Biaxial strain in the (100) plane as a route to a target strain normal to the plane in BaTiO3 (P4mm)

Task: find the biaxial strain in the (100) plane that gives BaTiO3 (P4mm) a strain normal to the plane of −0.62 %, within 0.07 %. The answer comes from WC calculations done in SIESTA 5.4.2. The search is limited to the settings -1, -0.5, +0.5 and +1 %, since runs are possible there and nowhere else.

At +0.5 %, the first value is −0.34 %.

So far the result is too high. It is known that a crystal that is stretched in a plane usually gets thinner across it. This points to +1 % as the next setting, which gives −0.65 %. This is within the tolerance, and the search ends after two runs.